Solution: choosing the biaxial strain in the (0001) plane that gives ZrSiC2 (P6_3mc) its wanted mean nearest-neighbour distance

Sought is the biaxial strain in the (0001) plane that brings the mean nearest-neighbour distance of ZrSiC2 (P6_3mc) to 1.9907 Å, to within 0.0007 Å, as calculated with PET-OMat-S+D3(BJ) in UPET 0.3.1. Only the following settings are available: 0, +1, +2 and +3 %.

A first calculation at 0 % yields 1.9755 Å.

Here the value is too low. It is known that stretching a crystal usually moves its atoms apart, so +1 % is chosen next. The run gives 1.9806 Å.

By a linear estimate from the last two runs, the target lies near +3.0 %. The closest setting available, +3 %, gives 1.9903 Å.

That result is close enough to the target of 1.9907 Å, and the search stops after three runs.